## Which of the crystals that contain lithium came closest to the wanted minimum direct gap

In this example we had 9 crystals that contain lithium and wanted to find one with a minimum direct gap of 2.44 eV, within 0.10 eV. We calculated the minimum direct gap with PBEsol in VASP, one candidate at a time.

We began by looking up the mean nearest-neighbour distance of each candidate, which earlier calculations had already provided. These values are collected here.

| candidate | structure | mean nearest-neighbour distance (Å) |
|---|---|---|
| LiLu4AlSe8 | F-43m | 2.5401 |
| Rb2LiBiCl6 | P4/mmm | 2.7776 |
| KLiH2Se2 | P-4m2 | 2.0120 |
| Li2Se | antifluorite | 2.5750 |
| LiPO3 | R-3c | 1.6219 |
| Li2PtH4 | I4/mmm | 1.8046 |
| LiV2BiO7 | C2 | 1.7879 |
| Li2AuCl3 | P-3m1 | 2.5825 |
| Cs2LiVO4 | Cmc2_1 | 2.0731 |

Our choice was guided by earlier results for crystals that contain lithium. In those, a larger mean nearest-neighbour distance had mostly come with a smaller minimum direct gap. We started with LiLu4AlSe8. Its minimum direct gap was 0.60 eV. Since the value was too low, the next candidate needed a smaller mean nearest-neighbour distance. We took Li2PtH4 (1.8046 Å), which gave 2.23 eV. The last two results defined a straight line, which met the target at a mean nearest-neighbour distance of about 1.7098 Å. We chose LiV2BiO7 (1.7879 Å) as the closest match and obtained 2.43 eV. This was the crystal we had been looking for, so the search stopped here.